Matching a target cohesive energy within crystals of three elements

Using r2SCAN in VASP 6.6.1, I calculate the cohesive energy of one candidate at a time, looking among 16 crystals of three elements for a value of 4.825 eV/atom within 0.090 eV/atom. The geometries come from an earlier relaxation with HSE06.

The table shows the mean atomic mass, which is known for all candidates.

| candidate | structure | mean atomic mass (u) |
|---|---|---|
| BaSrO4 | Cmmm | 48.2 |
| AgBS2 | I-42d | 45.7 |
| GeSnC2 | P-4m2 | 53.8 |
| SrMgO2 | P4/mmm | 36.0 |
| AlAgO2 | R-3m | 41.7 |
| AlAuS2 | P3m1 | 72.0 |
| AlCuO2 | R-3m | 30.6 |
| Si6GeC5 | P31m | 25.1 |
| SbNO | I2_12_12_1 | 50.6 |
| ZnSiP2 | P-4m2 | 38.9 |
| B4AsP3 | Cm | 26.4 |
| AgGaS2 | P3m1 | 60.4 |
| SrCaO2 | P4/mmm | 39.9 |
| CaCu2Se2 | P-3m1 | 65.0 |
| MgGeN2 | R-3m | 31.2 |
| PNO | I2_12_12_1 | 20.3 |

Earlier results for crystals of three elements show that those with a higher mean atomic mass mostly have a lower cohesive energy. I use this to guide the choice. Starting with SbNO, I obtain 3.408 eV/atom. Since the value falls short, I move to a lower mean atomic mass and choose Si6GeC5 (25.1 u). The result is 5.837 eV/atom. The linear estimate from the last two runs is a mean atomic mass near 35.7 u. The closest remaining candidate is SrMgO2, at 36.0 u. It gives 4.871 eV/atom. That puts it within the tolerance of the target, so this is the crystal sought, found after three runs.